Finding the share of Be replaced by Mg that gives BeO (wurtzite) a chosen volume per atom

For BeO (wurtzite), the volume per atom should reach 8.402 Å³, within 0.300 Å³. The share of Be replaced by Mg needed is found with PBE in VASP 6.6.1. The choice is limited to 0, 25, 50, 75 and 100 %, since runs are possible only there.

The first result, at 0 %, is 7.026 Å³.

Too low at the end of the range: the first run leaves only one side to search. Running 50 % next gives 9.449 Å³.

Through the last two results, a straight line meets the target at about 28 %, so the next run is at 25 %. It gives 8.276 Å³.

The result is within the tolerance, and no further run is needed.